Among 14 films with (0001) faces, I looked for one with a work function of 3.663 eV within 0.070 eV, calculating the work function with PBE in VASP 6.6.1 for one candidate at a time. Table 1 lists the mean nearest-neighbour distance of each candidate, taken from earlier calculations.

\begin{tabular}{lrrr}
\hline
candidate & crystal structure & film & mean nearest-neighbour distance (Å) \\
\hline
TiTa(0001) & – & 9 Å, Ta at the surface & 2.875 \\
Al3Ni2(0001) & – & 12 Å, Ni at the surface & 2.477 \\
Al3In(0001) & P6\_3/mmc & 12.8 Å & 2.870 \\
Tl(0001) & hcp & 8.3 Å & 3.481 \\
Fe2Ni2Ru(0001) & – & 8 Å, Ru at the surface & 2.380 \\
NiPdIr(0001) & – & 13 Å, Pd at the surface & 2.591 \\
Co5Ir2(0001) & – & 14 Å, Ir at the surface & 2.477 \\
MgCd3(0001) & P6\_3/mmc & 7.6 Å & 3.146 \\
GaP(0001) & – & 13 Å, Ga at the surface & 2.337 \\
Hf5Ga4Sn6(0001) & – & 13 Å, Ga at the surface & 2.888 \\
Pt2Rh(0001) & CdI2 type & 13.6 Å & 2.740 \\
Al2Tl3(0001) & – & 14 Å, Al at the surface & 3.166 \\
LiMg2(0001) & P6\_3/mmc & 15.1 Å & 3.087 \\
NiRe3(0001) & P6\_3/mmc & 8.7 Å & 2.590 \\
\hline
\end{tabular}

For films with (0001) faces, previous results indicate that the work function is mostly smaller when the mean nearest-neighbour distance is larger. This guided my selection. My first calculation was for GaP(0001), giving 4.399 eV. With the result too high, I selected Pt2Rh(0001), which has a larger mean nearest-neighbour distance of 2.740 Å. It yielded 5.580 eV. The result for Pt2Rh(0001) moved away from the target, contrary to the rule of thumb, so the mean nearest-neighbour distance is evidently not all that matters. I continued the search nonetheless. With the result too high, I selected Tl(0001), which has a larger mean nearest-neighbour distance of 3.481 Å. It yielded 3.607 eV. This crystal is therefore the one I was looking for.